Tuning the Fermi velocity of TiCoCu2 (Pmmm) through the strain along [100] under uniaxial stress

We look for the strain along [100] under uniaxial stress that brings the Fermi velocity of TiCoCu2 (Pmmm) to 3.066 ×10⁵ m/s (tolerance 0.010 ×10⁵ m/s), calculating with WC in FLEUR MaX-R8.1. The structures come from an earlier relaxation with PBE. Calculations can be done at -0.75, 0, +0.75 and +1.5 % and at no other setting.

At -0.75 %, the result is 3.199 ×10⁵ m/s. Too high on the first run, at the edge of the range. Only one direction is left to search. With 0 %, the result is 3.135 ×10⁵ m/s. Going by a straight line through the last two results, the target should be near +0.81 %. At +0.75 %, the nearest setting, we get 3.067 ×10⁵ m/s. Close enough to the target of 3.066 ×10⁵ m/s. The search ends after three runs.